We now ask which of 11 crystals of space group C2/m has a minimum direct gap of 2.486 eV, within 0.200 eV. The minimum direct gap is calculated with GLLB-SC in GPAW 26.7.0, one candidate at a time. All structures had first been relaxed with PBE, and the calculations were then done on those structures.

Below, the candidates are listed with their mean atomic mass, which we know beforehand.

| candidate | mean atomic mass (u) |
|---|---|
| Al2S3 | 30.0 |
| HfSi3O8 | 32.6 |
| MgTiCu2O4 | 32.9 |
| Li2AlGaO4 | 21.8 |
| Pb5Te2Se3 | 152.8 |
| TiSi3O8 | 21.7 |
| TaVO5 | 44.6 |
| Y6ScGaN8 | 47.5 |
| TiO2 | 26.6 |
| ZrSi3O8 | 25.3 |
| LiNbO3 | 29.6 |

In earlier results for crystals of space group C2/m, crystals whose mean atomic mass is higher mostly have a minimum direct gap that is smaller. This gives us a reasonable order in which to try the candidates. For Pb5Te2Se3, the first crystal we calculate, the minimum direct gap is 1.274 eV. The result is below the target. We therefore choose a candidate with a lower mean atomic mass, namely Y6ScGaN8 at 47.5 u, and obtain 2.108 eV. That lies below the target, so we look for a lower mean atomic mass. The choice is MgTiCu2O4, whose mean atomic mass is 32.9 u, and the result is 2.605 eV. This is close enough to the target, so we have found the crystal in question.